Identification of a crystal with a given band gap among crystals of four elements

One of 11 crystals of four elements is to be identified whose band gap comes to 4.40 eV, within 0.10 eV. The candidates are calculated in turn with G0W0@HSE06 in VASP. The crystal structures had previously been relaxed with HSE06. Known values of the mean atomic mass for the candidates are as follows.

```json
[
  {"candidate": "Li6SiSn2F18", "structure": "P3", "mean atomic mass (u)": 24},
  {"candidate": "CdAg2SnS4", "structure": "Pmn2_1", "mean atomic mass (u)": 72},
  {"candidate": "Zr2TiSiO8", "structure": "Cmm2", "mean atomic mass (u)": 32},
  {"candidate": "ZrGe2SnO6", "structure": "P4/mmm", "mean atomic mass (u)": 45},
  {"candidate": "Ga4InSb4P", "structure": "I-4", "mean atomic mass (u)": 91},
  {"candidate": "Al4InSb4P", "structure": "I-4", "mean atomic mass (u)": 74},
  {"candidate": "GaBAsP", "structure": "Pmm2", "mean atomic mass (u)": 47},
  {"candidate": "Cd2Sn2AsP3", "structure": "C2", "mean atomic mass (u)": 79},
  {"candidate": "Ba2BiSbO6", "structure": "R-3", "mean atomic mass (u)": 70},
  {"candidate": "LaY2Al3O9", "structure": "Cm", "mean atomic mass (u)": 36},
  {"candidate": "La2TaNbS8", "structure": "C2", "mean atomic mass (u)": 67}
]
```

Within crystals of four elements, those with a higher mean atomic mass have in earlier results mostly shown a smaller band gap. The next candidate is chosen with this in mind. The first calculation, for Ba2BiSbO6, yields a band gap of 3.37 eV. Since the value is too low, the search moves to a lower mean atomic mass and takes GaBAsP (47 u), which yields 1.14 eV. The result for GaBAsP moved away from the target, contrary to the rule of thumb, so the mean atomic mass alone does not determine the outcome. The search continues. Being below the target, the result points to a crystal with a lower mean atomic mass. For Li6SiSn2F18, with 24 u, the calculation gives 11.27 eV. A straight line through the last two results places the target at a mean atomic mass of about 40 u. Of the remaining candidates, LaY2Al3O9 comes nearest (36 u), and it gives 4.40 eV. This is the crystal that was looked for, and the search stops here.